This section looks at the minimum direct gap of Na2Cd3Te4 (P-43m). We look for the pressure where it equals 0.979 eV, within 0.006 eV. All runs use PBEsol in VASP. The runs are limited to 0, 0.5, 1 and 1.5 GPa.

We begin with a run at 0 GPa. It gives 0.902 eV.

The search started at one end of the range, and the result was too low. That leaves only the settings on one side. I chose 1 GPa for the next run. The result was 0.979 eV.

That is close enough to the target of 0.979 eV. The search stops here.